The aim is to find the strain along [001] under uniaxial stress that brings the density of NbCrN2 (P4/mmm) to 7.36 g/cm³ within 0.01 g/cm³, using PBEsol calculations performed in VASP 6.6.1. The available runs are restricted to the settings -0.8, 0, +0.8 and +1.6 %.

The search starts at 0 %, where the result is 7.44 g/cm³. The last value was too high. Because stretching a crystal usually lowers its density, the search continued at +0.8 %, where the value is 7.39 g/cm³. A straight line through the last two runs reaches the target at about +1.28 %. The nearest available setting is +1.6 %, which gives 7.35 g/cm³. This meets the target within the tolerance, and the search is concluded.